# Memo: which of the crystals that contain phosphorus meets the wanted minimum optical phonon frequency

I am looking for a crystal among 8 crystals that contain phosphorus whose minimum optical phonon frequency is 110.19 cm⁻¹, give or take 2.00 cm⁻¹. Each candidate is calculated separately with PBE in Quantum ESPRESSO 7.5. The table below lists the bulk modulus of each candidate from earlier calculations.

<table>
<tr><th>candidate</th><th>bulk modulus (GPa)</th></tr>
<tr><td>In3SbP2 (Imm2)</td><td>50</td></tr>
<tr><td>Ga2PN (P-4m2)</td><td>110</td></tr>
<tr><td>AlGa2P3 (P3m1)</td><td>79</td></tr>
<tr><td>Sc3BePS4 (P-43m)</td><td>80</td></tr>
<tr><td>Al2SbP (P-4m2)</td><td>63</td></tr>
<tr><td>AlGa2AsP2 (P3m1)</td><td>73</td></tr>
<tr><td>TaNbP2 (Imm2)</td><td>197</td></tr>
<tr><td>GaP (R-3m)</td><td>70</td></tr>
</table>

Among crystals that contain phosphorus, a higher bulk modulus has mostly gone with a higher minimum optical phonon frequency in earlier results, so I chose the next candidate on that basis.

The first candidate is AlGa2AsP2, with a minimum optical phonon frequency of 64.96 cm⁻¹. Since the result is below the target, I picked a crystal with a higher bulk modulus: Sc3BePS4, at 80 GPa. It gives 110.93 cm⁻¹. This crystal meets the criterion, so I stopped after two runs.